Locating a target electron mean free path at 300 K among crystals of two elements

The search covers 12 crystals of two elements, with an electron mean free path at 300 K of 2.8 nm, within 0.5 nm, as the aim. One candidate at a time is calculated with r2SCAN in the unnamed code. For each candidate the Drude plasma energy is known from earlier calculations and appears in the following table.

\begin{tabular}{lr}
\hline
candidate & Drude plasma energy (eV) \\
\hline
ScTi5 (P-62m) & 3.04 \\
VNi3 (I4/mmm) & 3.91 \\
Ga2Au (antifluorite) & 7.72 \\
Nb2Si (CdI2 type) & 5.14 \\
Ag2F (CdI2 type) & 4.77 \\
CaSi (Cmcm) & 2.70 \\
InCu2 (P4/nmm) & 9.41 \\
Hf2N (CdI2 type) & 4.19 \\
WMo (Fd-3m) & 7.48 \\
Ir2P (antifluorite) & 7.93 \\
V3Mo2 (R-3m) & 5.51 \\
TiAl (P4/mmm) & 4.98 \\
\hline
\end{tabular}

For crystals of two elements, earlier results show that a higher Drude plasma energy mostly goes with a longer electron mean free path at 300 K, and this guides the choice.

First, Nb2Si is calculated, giving 8.0 nm. Too high. Moving to a lower Drude plasma energy, the next candidate is ScTi5 (3.04 eV), which gives 2.9 nm. The target of 2.8 nm is met by ScTi5, with 2.9 nm.